Crystal selection by mean nearest-neighbour distance among crystals of two elements

Among 13 crystals of two elements, a crystal with a mean nearest-neighbour distance of 2.655 Å (tolerance 0.030 Å) is sought. Each candidate is calculated separately with vdW-DF-cx in VASP 6.6.1.

The following table gives the mean atomic mass of every candidate, which is available in advance.

```
candidate	structure	mean atomic mass (u)
VN	P-62m	32.5
TiC	zinc blende	29.9
BeTe	NiAs type	68.3
FeMo	CsCl type	75.9
TiMo	CsCl type	71.9
Pt2W	Immm	191.3
CdSe	zinc blende	95.7
Ge5Sn3	P3m1	89.9
ZrS2	CdI2 type	51.8
ZrRu	CsCl type	96.1
SiSn	rock salt	73.4
ScBi	rock salt	127.0
BeTe	zinc blende	68.3
```

Selection rule, valid for crystals of two elements: a higher mean atomic mass mostly indicates a larger mean nearest-neighbour distance, according to earlier results.

For VN, the first crystal calculated, the mean nearest-neighbour distance comes out as 1.920 Å.

To raise the result, ScBi is chosen, whose mean atomic mass is higher (127.0 u). Its value is 2.978 Å.

From a linear estimate, the target corresponds to a mean atomic mass near 98.1 u. ZrRu, with 96.1 u, is the nearest remaining choice and gives 2.804 Å.

The value is too high. FeMo, with its lower mean atomic mass of 75.9 u, is calculated next and yields 2.574 Å.

The two most recent results, on a straight line, reach the target at a mean atomic mass of approximately 83.0 u. Calculated next: Ge5Sn3 (89.9 u), with 2.567 Å.

For Ge5Sn3, the deviation from the target increased, against the expected tendency. This shows that mean atomic mass is not the only factor. The search proceeds. Since the value falls short of the target, the search moves to a higher mean atomic mass. CdSe, at 95.7 u, gives 2.648 Å.

This crystal meets the criterion, which concludes the search.